Screening crystals that contain bismuth for a target minimum direct gap

Which of 9 crystals that contain bismuth has a minimum direct gap of 0.68 eV, within 0.06 eV? The minimum direct gap is calculated with r2SCAN in the unnamed code, one candidate at a time.

Candidates and their formation energy, known from earlier calculations:

| candidate | structure | formation energy (eV/atom) |
|---|---|---|
| Na6BiSb | P-6m2 | -0.5378 |
| Sr2ZnBiP | P2_1/m | -0.9961 |
| TaPb2BiO6 | Pmm2 | -1.8306 |
| NaBiO2 | R-3m | -1.3589 |
| CaZnBiF | P4/nmm | -1.7735 |
| KTi2BiO6 | Fm-3m | -2.5601 |
| TlBiTe2 | R-3m | -0.3556 |
| NbBiO4 | I4_1/a | -2.2798 |
| Sr3Bi2O8 | R-3m | -1.8929 |

Guide for crystals that contain bismuth, from earlier results: a higher formation energy mostly comes with a smaller minimum direct gap.

1. The search starts with NbBiO4, which gives 3.46 eV.
2. Above the target. A higher formation energy is tried with TlBiTe2 (-0.3556 eV/atom), which gives 0.66 eV.

The match to 0.68 eV identifies this crystal as the one sought. Two runs were made in all.